At which biaxial strain in the (001) plane does the band gap of CsAuTe (Pmma) reach 1.716 eV, within 0.020 eV? We answer this with mBJ calculations in VASP 6.6.1. Relaxation of the structures was done earlier with PBEsol, not with the method used here. Calculations can be done at -3.6, -2.4, -1.2 and 0 % only.

The first run, at 0 %, gives 1.746 eV.
The first run used a setting at one end of the range. Its result was too high. Only settings on one side remain, so the next run uses -2.4 %. It gives 1.589 eV.
The target is bracketed by -2.4 % and 0 %. A run at -1.2 %, in between, gives 1.665 eV.
The search ends without a match. The target of 1.716 eV sits between the results for -1.2 % and 0 %. These settings are adjacent, and neither result is close enough. The best is 0 %, giving 1.746 eV. Interpolating linearly gives an estimate of about -0.4 %.

Table of all runs, in the order carried out:

| strain (%) | band gap (eV) |
|---|---|
| 0 | 1.746 |
| -2.4 | 1.589 |
| -1.2 | 1.665 |